### Locating the biaxial strain in the (001) plane that yields a desired density for HfSi2SnO8 (Imm2)

For HfSi2SnO8 (Imm2), we vary the biaxial strain in the (001) plane until the density matches 6.47 g/cm³ to within 0.01 g/cm³, calculated with r2SCAN in VASP. The accessible settings are restricted to -0.8, 0, +0.8 and +1.6 %.

Starting from +0.8 %, the calculation gives 6.55 g/cm³. The value obtained so far is too high. It is known that stretching a crystal usually lowers its density, so the search moves to +1.6 % and obtains 6.47 g/cm³. No further adjustment is required, as this result meets the tolerance.